Question: which biaxial strain in the (10-10) plane brings the minimum optical phonon frequency of CuCSN (P6_3mc) to 31.7 cm⁻¹, within 0.6 cm⁻¹? Method: PBEsol in the unnamed code. No setting other than -1, -0.5, 0, +0.5 and +1 % is open for a run.

The search starts at 0 %. The result there is 29.5 cm⁻¹. This is too low. One run does not show which way to go, so a second run is made at +1 %. It gives 34.1 cm⁻¹.

The last two points, joined by a straight line, meet the target at about +0.48 %. The closest setting on offer is +0.5 %. There the value is 31.9 cm⁻¹. This is within the tolerance of the target. The search ends.